The volume per atom of ScTa2AlO8 (P2) depends on the strain along [001] under uniaxial stress. The setting at which it reaches 11.294 Å³, within 0.007 Å³, is located here by calculations with SevenNet-l3i5 in SevenNet 0.13.0. Only the settings 0, +1, +2 and +3 % are accessible to calculation.

A first calculation at 0 % yields 11.157 Å³. At this stage the result is too low. It is known that stretching a crystal usually gives it more volume, and the search therefore moves to +2 %, where the value is 11.245 Å³. On a linear estimate from the preceding two runs, the target should be met near +3.1 %. The next run is at +3 %, the nearest setting available, and gives 11.290 Å³. It agrees with the target of 11.294 Å³ within the tolerance, which concludes the search.